Search among crystals that contain arsenic for a given density of states near the Fermi level

Using revTPSS in VASP, candidates from 13 crystals that contain arsenic are calculated one after another until one has a density of states near the Fermi level of 0.28 states/eV per atom, within 0.02 states/eV per atom. The table lists the volume per atom of every candidate, taken from earlier calculations.

| candidate | structure | volume per atom (Å³) |
|---|---|---|
| HfTiAsC | P3m1 | 14.53 |
| CdSnAs2 | R-3m | 22.45 |
| Ca2Li2SbAs | Pmm2 | 23.54 |
| Ta3As5 | Pmmm | 16.66 |
| NiAs | NiAs type | 13.84 |
| SnAs | rock salt | 23.46 |
| ZrRuAs | P-62m | 16.17 |
| MgCuAs | P4/nmm | 16.75 |
| Fe3As | Pm-3n | 11.85 |
| Ca2Ag2SbAs | Pmm2 | 24.19 |
| AlAs | rock salt | 18.09 |
| YAs | rock salt | 24.34 |
| TaWMoAs3 | P3m1 | 16.24 |

The choice is guided by earlier results for crystals that contain arsenic: where the volume per atom is larger, the density of states near the Fermi level is mostly lower.

For CdSnAs2, the first candidate, the result is 0.55 states/eV per atom.

Too high, so next is YAs, with its larger volume per atom (24.34 Å³). It comes out at 0.11 states/eV per atom.

Joining the last two results by a straight line points to a volume per atom of about 23.61 Å³. Among the rest, Ca2Li2SbAs, at 23.54 Å³, is closest. Its result is 0.22 states/eV per atom.

A linear estimate gives a volume per atom of about 23.10 Å³. The closest remaining candidate is SnAs, at 23.46 Å³, with 0.32 states/eV per atom.

After four runs, the search stops without a result. The results so far and the rule behind the search put the volume per atom of the wanted crystal between 23.46 Å³ and 23.54 Å³. No untried candidate lies in that range. The closest result was SnAs, with 0.32 states/eV per atom.